### A target Debye temperature among crystals that contain germanium

Which of 10 crystals that contain germanium has a Debye temperature of 646 K? A deviation of up to 20 K is accepted. The Debye temperature is computed with MACE-MPA-0 in MACE, for one crystal after another.

The following table lists the mean atomic mass of the candidates, which is already known.

```
candidate   structure  mean atomic mass (u)
SiGe        NiAs type                    50
TiV2WGe8         C222                    76
ZnCu2GeTe4       Ama2                    97
Si4Ge3Sn3        Imm2                    69
Si10GeSn           Pm                    39
Zn2SiGeN4          Pc                    36
VSiGe            P4mm                    51
W2GeC        P6_3/mmc                   113
Ti2Ni2SiGe     P2_1/m                    52
SiGe2SnO8          Pm                    35
```

In earlier results for crystals that contain germanium, the mean atomic mass and the Debye temperature mostly move in opposite directions. Candidates with a higher mean atomic mass are therefore expected to have a lower Debye temperature. This guides the choice.

The first candidate is SiGe. Its Debye temperature comes out as 277 K. The target is higher than this result. The next choice is SiGe2SnO8, whose mean atomic mass is lower, at 35 u. It gives 718 K. Fitting a straight line to the last two results gives a mean atomic mass of about 37 u. Of the candidates left, Zn2SiGeN4 is closest, with 36 u. It yields 645 K. This is the crystal the search was looking for. It was found after three runs.